### A target band gap among crystals of space group Imm2 that contain oxygen

Which of 16 crystals of space group Imm2 that contain oxygen has a band gap of 2.8 eV, within 0.1 eV? The band gap is calculated with HSE06 in VASP for one candidate at a time. Structural relaxation preceded these calculations and was done with PBEsol.

Each candidate's mean atomic mass is known beforehand and appears in the table below.

\begin{tabular}{lr}
\hline
candidate & mean atomic mass (u) \\
\hline
SiGeSn2O8 & 38.8 \\
MgZnAl2Ga2O8 & 29.4 \\
ZrSiGeSnO8 & 36.6 \\
Na3P2NO6 & 20.1 \\
BaSrPb2O6 & 73.5 \\
ZrHfTiSiO8 & 39.5 \\
Si2GeSnO8 & 31.3 \\
ZrHf2TiO8 & 52.0 \\
ScAl2GaO6 & 26.5 \\
Cs3KAg4O4 & 77.8 \\
Cd3Pb5O8 & 93.8 \\
ZrTiSnPbO6 & 56.1 \\
Sn2Pb4P2O13 & 63.6 \\
TaNbAl2O8 & 38.0 \\
BaSc2TiO6 & 37.1 \\
NaLaZr2O6 & 44.0 \\
\hline
\end{tabular}

The choice is guided by earlier results for crystals of space group Imm2 that contain oxygen: in these, a higher mean atomic mass mostly comes with a smaller band gap.

1. To begin with, MgZnAl2Ga2O8 is calculated and yields 5.4 eV.
2. Too high a result calls for a higher mean atomic mass, and BaSrPb2O6, with 73.5 u, gives 0.9 eV.
3. A straight line through the last two results puts the target at a mean atomic mass of about 54.9 u. Of those left, ZrTiSnPbO6 comes nearest (56.1 u), and it gives 2.8 eV.

Since this is within the tolerance of the target value, this crystal is the one that was looked for, found after three runs.